Finding the strain along [1-100] under uniaxial stress that sets the transverse strain of Ba2SrTi3O9 (P3m1)

At which strain along [1-100] under uniaxial stress does the transverse strain of Ba2SrTi3O9 (P3m1) reach -0.29 %, within 0.05 %? We answer this with MACE-MPA-0+D3(BJ) calculations in MACE 0.3.16. The available settings are -2, -1, +1 and +2 %. No other settings can be run.

First run: +2 %, giving -0.54 %. The value so far is too low. Since a crystal that is stretched in one direction usually shrinks across it, the next setting is -1 %. It gives 0.26 %. A linear estimate from the last two runs points to about +1.1 %. We run the nearest setting, +1 %, and get -0.26 %. The result meets the tolerance. We stop here.